We searched for the biaxial strain in the (0001) plane that gave AlInS3 (R3c) a band gap of 2.841 eV, within 0.020 eV. The calculations used mBJ in VASP 6.6.1. A prior relaxation with PBEsol supplied the crystal structures. Runs were possible only at -1, 0, +1 and +2 %.

A first run at 0 % came out at 2.760 eV. This was too low. With one run only, the direction was unknown. A run at +2 % gave 2.528 eV. A straight line through the last two runs reached the target at about −0.7 %. The nearest available setting was −1 %. It gave 2.845 eV. The result was close enough to the target of 2.841 eV. The search ended after three runs.

For reference, every run is listed below in the order it was made.

```
strain (%)  band gap (eV)
0                   2.760
2                   2.528
−1                  2.845
```